Target: an elastic constant C44 of 110.16 GPa, within 4.00 GPa. Candidates: 11 crystals of space group R-3m. Method: r2SCAN in the unnamed code, one candidate per run. The volume per atom of the candidates, from earlier calculations, is listed below.

| candidate | volume per atom (Å³) |
|---|---|
| Sc3InN4 | 11.7 |
| LiInAg6O4 | 18.0 |
| K4CdP2 | 36.1 |
| SrSi2 | 24.9 |
| SiGe | 21.4 |
| LiAg3O2 | 16.2 |
| Sc3GaN4 | 10.9 |
| Hf2Ni3S2 | 14.6 |
| SrNiF6 | 12.1 |
| SnN3 | 10.9 |
| InCuO2 | 13.7 |

Earlier results for crystals of space group R-3m show that a larger volume per atom mostly goes with a lower elastic constant C44. This guides the choice.

We start with SrSi2. It gives 42.91 GPa. Below the target, the search moves to a smaller volume per atom and takes SrNiF6 (12.1 Å³). This gives 30.29 GPa. For SrNiF6, the value went the wrong way. The volume per atom alone does not decide the result. We continue. Since the value is too low, we try Sc3GaN4. Its volume per atom of 10.9 Å³ is smaller. The result is 112.41 GPa. This crystal is the one sought, and the search stops.